Question: which of 11 crystals that contain boron has a Young's modulus of 265 GPa, within 6 GPa? The Young's modulus is calculated for one candidate at a time with r2SCAN in VASP. For each candidate, the volume per atom is already known from earlier calculations:

```
candidate         volume per atom (Å³)
Zr2BC (P4/mmm)                  13.850
GaBP2 (R3m)                     15.816
ThRu3B2 (P6/mmm)                13.535
AlB2 (P6/mmm)                    8.431
B3SbAsP (Cm)                    14.296
In2BAsP2 (I-4m2)                21.180
LaB6 (Pm-3m)                    10.227
AlB2As3 (P3m1)                  16.639
GaBP2 (P-4m2)                   15.650
AlB3P4 (Amm2)                   13.858
Zr2AlB6 (R-3m)                   9.801
```

Among crystals that contain boron, a larger volume per atom has mostly gone with a lower Young's modulus in earlier results, and the search uses this as a guide. Starting with AlB2As3 gives a Young's modulus of 193 GPa. That is too low, so a crystal with a smaller volume per atom is next: Zr2BC, with a volume per atom of 13.850 Å³. It gives 307 GPa. Linear estimate from the last two results: a volume per atom of about 14.878 Å³. The closest candidate left is B3SbAsP, at 14.296 Å³, which yields 290 GPa. Too high. Moving to a larger volume per atom, the next candidate is GaBP2 (P-4m2) (15.650 Å³), which gives 218 GPa. Search status: closed without a match. Based on the results so far and the rule guiding the search, the wanted crystal should have a volume per atom between 14.296 Å³ and 15.650 Å³. None of the untried candidates falls in that range. The closest result was that of B3SbAsP, at 290 GPa.